**Elastic constant C33 across a set of crystals of three elements**

Among 8 crystals of three elements, a crystal with an elastic constant C33 within 20.0 GPa of 530.3 GPa is sought. Each candidate is calculated in turn with PET-MAD-S 1.6, using UPET 0.3.1. The table below lists the mean nearest-neighbour distance of each candidate from earlier calculations.

```json
[
  {"candidate": "CsRbBr2", "structure": "R-3m", "mean nearest-neighbour distance (Å)": 3.5260},
  {"candidate": "Zn3Te2S", "structure": "I4/mmm", "mean nearest-neighbour distance (Å)": 2.5715},
  {"candidate": "V2GaP", "structure": "P6_3/mmc", "mean nearest-neighbour distance (Å)": 2.3693},
  {"candidate": "HfMo5N6", "structure": "P-6m2", "mean nearest-neighbour distance (Å)": 2.1662},
  {"candidate": "KAgBr2", "structure": "P-3m1", "mean nearest-neighbour distance (Å)": 3.0132},
  {"candidate": "Pb2SbI", "structure": "P3m1", "mean nearest-neighbour distance (Å)": 3.1818},
  {"candidate": "Zr3HfN4", "structure": "R-3m", "mean nearest-neighbour distance (Å)": 2.2759},
  {"candidate": "ZrTiN2", "structure": "P4/mmm", "mean nearest-neighbour distance (Å)": 2.2220}
]
```

Earlier results for crystals of three elements show that those with a larger mean nearest-neighbour distance mostly have a lower elastic constant C33. This trend guides the choice of candidates.

The search begins with CsRbBr2. Its elastic constant C33 is 16.9 GPa. Below the target, the search moves to a smaller mean nearest-neighbour distance and takes V2GaP (2.3693 Å). This gives 175.8 GPa. The result falls short of the target. The next candidate therefore has a smaller mean nearest-neighbour distance: HfMo5N6 (2.1662 Å), which gives 512.9 GPa. The crystal matches the target value 530.3 GPa within the tolerance, which ends the search.